# Reaching a target density in Cd5Te4Se (I-4) by adjusting the share of Cd replaced by Hg

The target is a density of 5.99 g/cm³ for Cd5Te4Se (I-4), with a tolerance of 0.10 g/cm³. Runs with PET-MAD-S 1.6 in UPET are made at different values of the share of Cd replaced by Hg until it is met. The accessible settings are limited to 0, 20, 60, 80 and 100 %.

The first setting tried is 60 %. It gives 6.89 g/cm³. The target lies below this value. A second run at 80 % is needed to see which way the value moves. It returns 7.30 g/cm³. Drawing a straight line through the two latest points places the target near 16 %. The run is made at 20 %, the nearest available setting, and gives 6.06 g/cm³. With this value the target is reached within the tolerance. The search is complete.